Band gap across crystals of space group Cm and choice of a crystal with the wanted value

Which of 13 crystals of space group Cm has a band gap of 4.48 eV, within 0.20 eV? To answer this, the band gap was calculated for one candidate at a time with PBEsol in SIESTA 5.4.2. Before these calculations, the structures had been relaxed with LDA. The table that follows gives the mean atomic mass of each candidate, known in advance.

```
candidate     mean atomic mass (u)
Pt2SiGe                      122.7
Pd2SiGe                       78.4
ScGa2PO7                      29.8
LaYSc2O6                      41.4
Pd3PtSi2Ge2                   89.5
LiMg2Sn                       43.6
Ge5Te4S                       90.6
Cs2Ge2Br3Cl3                  75.7
Sc2GaPO7                      27.5
Ni2SiGe                       54.5
Cd6TeSe5                      99.7
CrPdSeO                       63.3
AlB5N6                        13.8
```

Since, for crystals of space group Cm, a higher mean atomic mass has mostly been found together with a smaller band gap, this trend served as a guide for the choice. To begin, Pd3PtSi2Ge2 is taken, giving a band gap of 0.00 eV. Since the value is below the target, the next choice is AlB5N6, whose mean atomic mass is lower at 13.8 u. The result is 4.46 eV. Hence this crystal is the one being looked for, and no further candidates need to be examined.